# Selecting a crystal with a prescribed effective hole mass from crystals of space group P2_1/c

To find an effective hole mass of 1.539 mₑ within 0.080 mₑ among 13 crystals of space group P2_1/c, the candidates are calculated one by one with PBEsol in VASP 6.6.1. The minimum direct gap of the candidates, as obtained in earlier calculations, is summarised in the following table.

```
candidate  minimum direct gap (eV)
CaMgO4                       3.520
K5SnAs3                      0.589
Zn3P2O8                      3.691
HfGeO4                       2.609
MgSc2ZrO6                    4.032
BaSnO2                       1.461
SrSc2ZrO6                    3.032
OsSbS                        1.312
CaSc2ZrO6                    3.264
YCuSe2                       0.832
Sn2As2O7                     2.145
YTaO4                        2.735
Ba2Bi2O5                     1.980
```

For crystals of space group P2_1/c, earlier results indicate that the minimum direct gap and the effective hole mass mostly rise together: a larger minimum direct gap tends to accompany a larger effective hole mass. The choice of candidates follows this. The calculation for CaSc2ZrO6, taken first, yields 1.143 mₑ. To raise the value, the next candidate is Zn3P2O8, with a larger minimum direct gap of 3.691 eV. Its result is 2.041 mₑ. A linear estimate from the last two results puts the target near a minimum direct gap of 3.452 eV. The nearest remaining candidate is CaMgO4 (3.520 eV), which yields 1.931 mₑ. After three runs, the search is closed without a result. The rule used to guide it, combined with the values found, requires a minimum direct gap between 3.264 eV and 3.520 eV, and none of the candidates not yet tried lies in that range. Of the crystals computed, CaMgO4 came closest, with 1.931 mₑ.